For ZnTe (zinc blende), the biaxial strain in the (001) plane is sought at which the density equals 5.395 g/cm³ within 0.006 g/cm³. The search uses PBE as implemented in VASP. Only the settings -0.75, 0, +0.75 and +1.5 % are available for these runs.

Run one is made at -0.75 % and gives 5.469 g/cm³. It is known that stretching a crystal usually lowers its density. With the present value too high, the search therefore moves to +0.75 %, which returns 5.394 g/cm³. With this the target of 5.395 g/cm³ is met to within tolerance, and no further runs are needed. An interpolation between runs places the exact value of 5.395 g/cm³ at around +0.730 %.